The question was at which pressure the lattice parameter c of Ca2TaSbO6 (I4/m) reached 8.3083 Å, within 0.0040 Å. It was answered with PET-OMat-S calculations in UPET 0.3.1. Runs were available for 0, 2, 4 and 6 GPa, and only for these.

A first run was made at 0 GPa. It gave 8.3589 Å. The value so far was too high. Because pressure usually shortens the lattice parameters, the next run used 2 GPa, which gave 8.3376 Å. A linear estimate from the last two runs put the target at about 4.8 GPa. The run was made at 4 GPa, the closest setting available, and gave 8.3167 Å. Since the last step had not gone far enough, the search continued to 6 GPa. The result was 8.2966 Å. No setting met the tolerance. The target of 8.3083 Å lay between the results for the neighbouring settings 4 GPa and 6 GPa, but neither was close enough. The closest was 4 GPa, with 8.3167 Å, and a straight line between the two results reached the target at about 4.8 GPa.